Searching among crystals of three elements for a prescribed volume per atom

Among 16 crystals of three elements, we seek one whose volume per atom is 14.51 Å³ within 0.50 Å³, calculating candidates one by one with r2SCAN in the unnamed code. For each candidate, the mean atomic mass is available beforehand, as shown below.

\begin{tabular}{lr}
\hline
candidate & mean atomic mass (u) \\
\hline
Zn6Te5Se (C2/m) & 92.44 \\
InCuPd2 (I4/mmm) & 97.80 \\
SrCu2Sb2 (P4/nmm) & 91.65 \\
Al3NiCu (P3m1) & 40.64 \\
TaAlIr2 (P4/mmm) & 148.09 \\
Hf3Nb3C4 (P3m1) & 86.22 \\
YTa3O9 (Pnma) & 59.67 \\
Ta2Al5Cu (P4/mmm) & 70.04 \\
TiSnO4 (P2\_12\_12\_1) & 38.43 \\
YSc2N3 (C2/m) & 36.81 \\
TeSeO6 (R-3) & 37.82 \\
Si7GeC8 (R3m) & 22.83 \\
Si3CO8 (C2) & 18.69 \\
Hg3PbTe4 (P-43m) & 164.92 \\
NbCo2Rh (P4/mmm) & 78.42 \\
SnSiO4 (Pc) & 35.13 \\
\hline
\end{tabular}

Earlier results for crystals of three elements show that those with a higher mean atomic mass mostly have a larger volume per atom, and this guides the choice of candidate.

The calculation for Zn6Te5Se, the first candidate, yields 22.78 Å³. To lower the result, a candidate with a lower mean atomic mass is needed, and Al3NiCu (40.64 u) is calculated next, giving 13.99 Å³. This is too low, so a crystal with a higher mean atomic mass is taken next: YTa3O9, whose mean atomic mass is 59.67 u. It gives 11.64 Å³. Contrary to the rule of thumb, YTa3O9 has moved away from the target, and so the mean atomic mass cannot be the only factor. We carry on with the remaining candidates. The next candidate, NbCo2Rh, has a higher mean atomic mass, namely 78.42 u, since the last result was too low. Its value is 12.67 Å³. To raise the result, a candidate with a higher mean atomic mass is needed, and SrCu2Sb2 (91.65 u) is calculated next, giving 22.42 Å³. A straight line through the last two results puts the target at a mean atomic mass of about 80.92 u. Of the remaining candidates, Hf3Nb3C4 comes nearest (86.22 u), and it gives 14.27 Å³. This is the crystal that was looked for, and no further candidates need be examined.